**Finding a target defect formation energy among point defects in crystals that contain arsenic**

Here we have 11 point defects in crystals that contain arsenic. We want one whose defect formation energy is 2.40 eV, give or take 0.10 eV. The runs use PBEsol in VASP, one candidate at a time.

The maximum shift of a host atom of every candidate is known from earlier calculations. Here they are.

| candidate | crystal structure | defect | max. shift of a host atom (Å) |
|---|---|---|---|
| AlGaIn2Sb2As2 | Pmm2 | In vacancy, cell of 31 atoms | 0.6 |
| Ga2InAsP2 | Cm | As vacancy, cell of 35 atoms | 0.7 |
| Al2AsP | R3m | As interstitial, cell of 29 atoms | 1.1 |
| Ga6AsN5 | P3m1 | Ga vacancy (site 6 of 6), cell of 35 atoms | 0.4 |
| AlInAs2 | P-4m2 | Al vacancy, cell of 31 atoms | 0.3 |
| Al5SbAs2P2 | Imm2 | Sb interstitial, cell of 31 atoms | 1.2 |
| GaIn3Sb3As | Pmm2 | Ga vacancy, cell of 31 atoms | 0.4 |
| In2SbAs | R3m | In-on-As antisite (site 1 of 2), cell of 32 atoms | 0.1 |
| Ga2AsP | P3m1 | Ga-on-P antisite, cell of 36 atoms | 0.1 |
| Ga2InAs2P | Imm2 | As-on-P antisite, cell of 30 atoms | 0.1 |
| GaInAs2 | R3m | In-on-As antisite (next to 1 Ga and 3 In), cell of 28 atoms | 0.2 |

For point defects in crystals that contain arsenic, earlier results link maximum shift of a host atom and defect formation energy. Where the maximum shift of a host atom is larger, the defect formation energy is mostly higher too. This helps us pick candidates.

First we calculate the In-on-As antisite in In2SbAs. Its defect formation energy is 1.59 eV. The value is below the target. Next comes the Al vacancy in AlInAs2, whose maximum shift of a host atom is larger at 0.3 Å. The result is 3.84 eV. Linear estimate puts the maximum shift of a host atom at about 0.2 Å, so the In-on-As antisite in GaInAs2 (0.2 Å) is next. It gives 2.35 eV. This is the crystal we want. It took three runs to find it.